Matching a wanted formation energy among crystals of space group Pmma

Using PBEsol in VASP, we calculate the formation energy of 16 crystals of space group Pmma one by one until one reaches −3.38 eV/atom within 0.10 eV/atom. Earlier calculations give the following mean nearest-neighbour distance for the candidates:

```
candidate,mean nearest-neighbour distance (Å)
MnCoTe2,2.59
PtW,2.73
Nb3W,2.78
Si4GeSn,2.41
ZrTiO4,1.98
NbPt,2.77
LaGeNO2,2.04
CuW,2.62
AgHgTeI,2.74
RuW,2.68
Sr2SiGeO6,2.00
Re3W,2.63
NbNi,2.61
NbWAsC,2.25
BaSrRu2O6,2.10
CaSnO2,2.24
```

Earlier results for crystals of space group Pmma show that those with a larger mean nearest-neighbour distance mostly have a higher formation energy. This guides the choice.

The first candidate is CuW, with a formation energy of 0.36 eV/atom. This is too high, so next is a crystal with a smaller mean nearest-neighbour distance: ZrTiO4, with 1.98 Å. It gives −3.32 eV/atom. That matches the target of −3.38 eV/atom, so this crystal is the one sought. The search ends after two runs.